## Finding the biaxial strain in the (100) plane at which ScAlN2 (P4/mmm) reaches a target volume per atom

We sought the biaxial strain in the (100) plane at which the volume per atom of ScAlN2 (P4/mmm) reaches 10.322 Å³, within 0.030 Å³, using PBE+D2 calculations in Quantum ESPRESSO. Within this study, runs can be made at -0.8, 0, +0.8 and +1.6 % and at no other setting.

We started at 0 %, which gives 10.105 Å³. At this stage the result was too low. It is known that stretching a crystal usually gives it more volume, so +1.6 % was chosen next, giving 10.371 Å³. The target lies between the results at 0 % and +1.6 %, so +0.8 % was tried next. It gives 10.237 Å³. No setting reached the target of 10.322 Å³. The neighbouring settings +0.8 % and +1.6 % bracket it, but neither result lies within the tolerance. The closest is +1.6 %, with 10.371 Å³, and linear interpolation between the two results places the target at about +1.31 %.